We want the biaxial strain in the (001) plane that brings the volume per atom of AlGa3In4As2P6 (Pm) to 23.52 Å³, to within 0.04 Å³. Calculations with SevenNet-l3i5 in SevenNet are used to find it. Runs are limited to -2.4, -1.6, -0.8 and 0 %, and no other setting can be chosen.

At 0 %, the first calculation gives 24.37 Å³. The current value is too high. Since stretching a crystal usually gives it more volume, the next setting has to lie on the side that corrects this, which is -0.8 %. It gives 24.09 Å³. A linear estimate based on the last two runs points to about -2.43 %. At -2.4 %, the closest setting available, we obtain 23.52 Å³. The result is within the tolerance, which ends the search.